Calculations at the PBE level with VASP were used to find the pressure for which the volume per atom of InSb (zinc blende) equals 33.502 Å³ to within 0.300 Å³. No runs are possible at settings other than 0, 2, 4 and 8 GPa.

The search was started at 8 GPa, where 31.386 Å³ was found. The value obtained so far was too low. Since pressure lowers the volume per atom, the search moved to 4 GPa, which gave 33.452 Å³. This is within the tolerance, and the search was therefore ended.